This section determines the share of Ga replaced by Al that gives GaInN2 (P3m1) a mean nearest-neighbour distance of 1.9768 Å, within 0.0020 Å, from PBE calculations in CP2K 2026.2. The available settings are limited to 0, 33.3, 66.7 and 100 %.

We start at 100 % and obtain 1.9716 Å. Since the first run starts from the edge of the range and gives too low a value, the search can only move one way. The run with 66.7 % follows and gives 1.9809 Å. No setting meets the tolerance. The target of 1.9768 Å lies between the results for 66.7 % and 100 %, which are neighbouring settings, but neither result falls within the tolerance. The closer of the two is 66.7 %, with 1.9809 Å. A linear interpolation between the two results reaches the target at about 81 %.